Searching crystals that contain antimony for a wanted estimated Vickers hardness

Our aim was to find a candidate among 9 crystals that contain antimony with an estimated Vickers hardness within 0.1 GPa of 5.4 GPa. The calculations were done one crystal at a time in UPET 0.3.1 with PET-OMat-S.

Here are the bulk moduli of all the candidates, as found in earlier calculations.

| candidate | bulk modulus (GPa) |
|---|---|
| Al3GaIn2Sb5As (Cm) | 45.40 |
| GaBSbAs (R3m) | 74.05 |
| Al4Ga4Sb5As3 (P3m1) | 50.07 |
| AlGa2Sb2P (Imm2) | 53.24 |
| Ga3In5Sb8 (I-4m2) | 38.14 |
| Al2Ga6In4Sb9As3 (Cm) | 44.84 |
| Al5InSb4As2 (Cm) | 50.92 |
| Al2In3Sb2As3 (R3m) | 46.85 |
| Al2In3Sb3As2 (Imm2) | 46.10 |

To pick candidates, we used a trend from earlier results for crystals that contain antimony. There, a higher bulk modulus mostly comes with a higher estimated Vickers hardness. First we calculated Al4Ga4Sb5As3: 4.6 GPa. This is lower than we want, so we went to AlGa2Sb2P, whose bulk modulus of 53.24 GPa is higher. We get 4.9 GPa. The result is too low. GaBSbAs, with a bulk modulus of 74.05 GPa, is a candidate with a higher bulk modulus, and it gives 7.3 GPa. That is where we had to stop. Our results and the search rule point to a bulk modulus somewhere between 53.24 GPa and 74.05 GPa, and none of the candidates left on the list sits in that range. AlGa2Sb2P came closest, with 4.9 GPa.